## Finding the biaxial strain in the (001) plane that gives Ti2CdPb (Pmmm) a chosen minimum optical phonon frequency

For Ti2CdPb (Pmmm), we look for the biaxial strain in the (001) plane at which the minimum optical phonon frequency comes to 69 cm⁻¹, within 1 cm⁻¹. Each run is a calculation with PBE in VASP. Calculations are available only at the following settings: -1.5, -0.75, 0, +0.75 and +1.5 %.

Our starting point is 0 %, which gives 66 cm⁻¹. Too low, then. One result alone does not show the direction, so the next run is at −1.5 %. The result is 72 cm⁻¹. A straight line through the last two runs reaches the target at about −0.75 %. The nearest available setting is −0.75 %, which gives 69 cm⁻¹. The search therefore ends after three runs, since the result is within the tolerance.

The following table gathers every run from this section, in the order in which it was performed.

```
strain (%),min. optical phonon at Γ (cm⁻¹)
0,66
-1.5,72
-0.75,69
```